Calculations with MEAM in LAMMPS 22 Jul 2025 were used to determine at which biaxial strain in the (110) plane the mean nearest-neighbour distance of TiN (rock salt) came to 2.081 Å, within 0.003 Å. Only the settings -2, -1, 0, +1 and +2 % were available for the runs.

A first run was made at +2 % and gave 2.130 Å. The value so far was too high. Since stretching a crystal usually moves its atoms apart, the next run used +1 %, which gave 2.125 Å. That step moved towards the target without reaching it, and a run further on, at 0 %, gave 2.121 Å. The last step had gone the right way but not far enough, so the next run was made further on, at −1 %. It gave 2.100 Å. A linear estimate from the last two runs put the target at about −1.9 %, so the next run was made at the nearest available setting, −2 %. It gave 2.079 Å. That value was close enough to 2.081 Å, and no further runs were made. In total the search took five runs.

For reference, the runs were gathered in the following table in chronological order.

```
strain (%)  mean nearest-neighbour distance (Å)
2                                         2.130
1                                         2.125
0                                         2.121
−1                                        2.100
−2                                        2.079
```